Question: for which biaxial strain in the (0001) plane is the strain normal to the plane of TaN (P-62m) equal to -0.7 %, within 0.2 %? I settle it with calculations at the PBEsol level in GPAW. Runs are only possible at -3, -1.5, +1.5 and +3 %.

A first run at +3 % yields -1.3 %. The result is too low. I know that a crystal that is stretched in a plane usually gets thinner across it, so the next setting is +1.5 %. It gives -0.7 %. This satisfies the tolerance, so no further run is needed.